Among 12 crystals of space group P4/mmm, one with an elastic constant C44 of 60 GPa, within 3 GPa, is sought. Each candidate gets its own PET-OMat-S calculation in UPET 0.3.1. From earlier calculations, mean nearest-neighbour distance for each candidate is as follows.

| candidate | mean nearest-neighbour distance (Å) |
|---|---|
| TiRuPb2O6 | 2.137 |
| Cu2PtW | 2.666 |
| Al4CuRh5 | 2.562 |
| InCu2Au | 2.774 |
| HfNbN2 | 2.244 |
| Ti3Ru2Mo | 2.683 |
| MnCo3 | 2.451 |
| Ta2VMo3 | 2.740 |
| Ta3W | 2.840 |
| Fe9Co5Ni2 | 2.458 |
| Zn2AuRe | 2.725 |
| K2NbVO6 | 2.111 |

Earlier results for crystals of space group P4/mmm show that those with a larger mean nearest-neighbour distance mostly have a lower elastic constant C44. This guides the choice.

First candidate: Fe9Co5Ni2, with an elastic constant C44 of 116 GPa. That is too high, so the next candidate should have a larger mean nearest-neighbour distance: Ta3W, with 2.840 Å, which gives 37 GPa. Following a straight line through the last two results, a mean nearest-neighbour distance of about 2.729 Å should fit. Zn2AuRe, with 2.725 Å, is the nearest remaining and gives 38 GPa. That is below the target, so the next candidate should have a smaller mean nearest-neighbour distance: Al4CuRh5, whose mean nearest-neighbour distance is 2.562 Å. It gives 107 GPa. A linear estimate from the last two results points to a mean nearest-neighbour distance near 2.673 Å. The closest remaining candidate is Cu2PtW, at 2.666 Å, which gives 58 GPa. That matches the target of 60 GPa within the tolerance. Search done after five runs.